We have 12 crystals that contain platinum. We want one with a minimum direct gap of 0.528 eV, give or take 0.080 eV. Each candidate is calculated in turn with LAK in VASP 6.6.1. These calculations use structures that were relaxed with r2SCAN.

The table gives the known mean atomic mass of each candidate:

| candidate | structure | mean atomic mass (u) |
|---|---|---|
| Cs2PtC2 | P-3m1 | 97.0 |
| CaPt | P2_13 | 117.6 |
| YPtSb | half-Heusler | 135.2 |
| Ba3PtO4 | I4/mmm | 83.9 |
| PtSi3P2 | P1 | 56.9 |
| PtSnO4 | P2/m | 63.0 |
| PtSnS4 | P2/m | 73.7 |
| K2PtF6 | P-3m1 | 43.0 |
| PtO2 | Pnnm | 75.7 |
| Ti2GaPt2Sb | I-42d | 112.9 |
| PtSnSe | P2_13 | 130.9 |
| BaSrPt2O6 | P-6m2 | 71.1 |

Among crystals that contain platinum, a higher mean atomic mass mostly goes with a smaller minimum direct gap. Earlier results show this. It guides which candidate to try next.

We start with PtO2. The result is 1.189 eV. Too high. The next choice is Cs2PtC2, whose mean atomic mass is higher, at 97.0 u. Its result is 1.459 eV. The result for Cs2PtC2 moved away from the target, against the rule of thumb. So the mean atomic mass is not all that counts. The search continues. We are above the target. We pick a crystal with a higher mean atomic mass. That is PtSnSe, with 130.9 u, and it gives 1.049 eV. We are above the target. We pick a crystal with a higher mean atomic mass. That is YPtSb, with 135.2 u, and it gives 0.568 eV. This is the crystal we were looking for. Its result matches the target, 0.528 eV.